A target longitudinal speed of sound among crystals that contain tin

Which of 10 crystals that contain tin has a longitudinal speed of sound of 4.13 km/s, within 0.06 km/s? We calculate the longitudinal speed of sound with LDA in CP2K 2026.2, one candidate after another. The following table shows the mean nearest-neighbour distance of each candidate, taken from earlier calculations.

| candidate | structure | mean nearest-neighbour distance (Å) |
|---|---|---|
| GeSn3 | P2/m | 2.63 |
| SnSe | rock salt | 2.94 |
| CdSnSb2 | I-42d | 2.78 |
| Cd2Sn2AsP3 | C2 | 2.51 |
| SiGeSn2 | P-4m2 | 2.58 |
| SnO | rock salt | 2.50 |
| Sn3Se2S | Immm | 2.89 |
| HgSnTeSe | Pm | 2.84 |
| Si4GeSn3 | Cm | 2.46 |
| SnC7 | P-43m | 1.69 |

The choice follows a trend from earlier results for crystals that contain tin: where the mean nearest-neighbour distance is larger, the longitudinal speed of sound is mostly lower.

For the first candidate, Sn3Se2S, the calculation yields 4.22 km/s.

This is too high, so we turn to a crystal with a larger mean nearest-neighbour distance: SnSe, with 2.94 Å, which gives 4.10 km/s.

The result matches the target within the tolerance, which identifies this crystal as the one sought.